## Tuning the minimum optical phonon frequency of Se2C (Pa-3) by pressure

This search varies the pressure for Se2C (Pa-3). The target is a minimum optical phonon frequency of 36.5 cm⁻¹, give or take 0.9 cm⁻¹. The calculations use rVV10 in the unnamed code. The settings available for runs are 0, 1.5, 3 and 6 GPa, and no others.

The search begins with a run at 0 GPa, which gives 25.8 cm⁻¹. The first run sat at the edge of the available settings. Its value came out too low. All remaining candidates lie on one side, and 1.5 GPa is next. It yields 32.3 cm⁻¹. A linear estimate from the last two runs points to about 2.5 GPa. We run at 3 GPa, the closest setting available. The result is 36.6 cm⁻¹. The tolerance is met, so the search ends. It took three runs in total.